## Searching among crystals that contain rubidium for a target volume per atom

We search 12 crystals that contain rubidium for one whose volume per atom equals 11.74 Å³ within 1.00 Å³. Each candidate requires a calculation with SevenNet-l3i5+D3(BJ), carried out in SevenNet 0.13.0.

For all candidates, the mean atomic mass is known in advance:

```
candidate	structure	mean atomic mass (u)
RbInH8N4	P4/n	18.9
Rb2PtC2	P-3m1	78.0
Cs3RbO2	R-3m	86.0
Rb2S	Pnma	67.7
Rb2S	antifluorite	67.7
RbK2Ta3B2O12	Amm2	46.0
RbGaH8N4	P4/n	15.7
Rb2KAsCl6	Fm-3m	49.8
RbAlH8N4	P4/n	12.6
RbHf2AlSO5	Pmmm	58.1
RbNaO	P4/nmm	41.5
Rb3Ta3B2O12	P-62m	50.6
```

The choice is guided by earlier results for crystals that contain rubidium, which show that those with a higher mean atomic mass mostly have a larger volume per atom.

1. For Rb2KAsCl6, taken first, the result is 31.61 Å³.
2. Too high. We move to a lower mean atomic mass and take RbAlH8N4, whose mean atomic mass is 12.6 u. The result is 9.74 Å³.
3. A linear estimate from the last two results suggests a mean atomic mass of about 16.0 u. The closest remaining candidate is RbGaH8N4, at 15.7 u, which yields 10.27 Å³.
4. This is too low, so a crystal with a higher mean atomic mass is chosen next: RbInH8N4, with a mean atomic mass of 18.9 u. It gives 11.14 Å³.

This crystal is therefore the one that was sought, and the search ends here.